Setting the in-plane stress of Ga7Te10 (R32) by varying the biaxial strain in the (0001) plane

The aim is an in-plane stress of 0.68 GPa for Ga7Te10 (R32), within 0.09 GPa. The biaxial strain in the (0001) plane required is searched for with PET-MAD-S 1.6 in UPET. No settings other than -2, -1, +1 and +2 % were considered in the runs.

The search is started at −2 %, which gives −1.05 GPa. It is known that more stretching needs more tensile stress. As the current value is too low, −1 % is run next and gives −0.50 GPa. Linear estimation from the last two results gives about +1.1 %. At +1 %, the nearest setting available, 0.33 GPa is obtained. From the last two runs, a straight line suggests about +1.8 %. The closest setting available is +2 %, which yields 0.68 GPa. The target of 0.68 GPa is met within the tolerance, and the search is stopped.